For Li2TaNbO6 (R-3), the mean nearest-neighbour distance is to be brought to 1.9853 Å within 0.0020 Å by choosing the pressure. Runs use PBE in SIESTA. Runs are possible only at 0, 2, 4 and 8 GPa.

Starting at 0 GPa, the value comes out at 2.0037 Å. 4 GPa is tried next because the value so far is too high and pressure usually brings the atoms closer together. The result is 1.9859 Å. This is close enough, and the search ends.